# Finding a target density among crystals that contain nickel

Which of 10 crystals that contain nickel has a density of 9.4 g/cm³, within 0.2 g/cm³? The density is calculated with PBE in CP2K 2026.2, one candidate at a time.

Known values of mean atomic mass for the candidates are as follows.

| candidate | structure | mean atomic mass (u) |
|---|---|---|
| LiZr2InNi | Cmmm | 72.58 |
| YHfCoNi | Pmc2_1 | 96.26 |
| Al3NiCu2 | Fmm2 | 44.46 |
| TiNiMo2Si4 | Pm | 51.35 |
| NiAg5Sn2 | Pmm2 | 104.43 |
| Ni3PtSi3Ge | Pm | 66.01 |
| AlNi | C2/m | 42.84 |
| Co2NiSi6 | Cmcm | 38.34 |
| Ni2Pt2SiGe3 | Pm | 94.19 |
| LuNiP | half-Heusler | 88.21 |

The choice is guided by earlier results for crystals that contain nickel: where the mean atomic mass is higher, the density is mostly higher too. For Ni3PtSi3Ge, the first candidate, the density is 8.1 g/cm³. Too low. Turning to a higher mean atomic mass, the next candidate is LuNiP (88.21 u), which gives 8.7 g/cm³. With the value too low, YHfCoNi is tried next for its higher mean atomic mass of 96.26 u. Result: 9.0 g/cm³. Below target, so the search moves to a higher mean atomic mass: NiAg5Sn2 at 104.43 u gives 9.4 g/cm³. This is the crystal that was looked for. It meets 9.4 g/cm³, and the search needed four runs.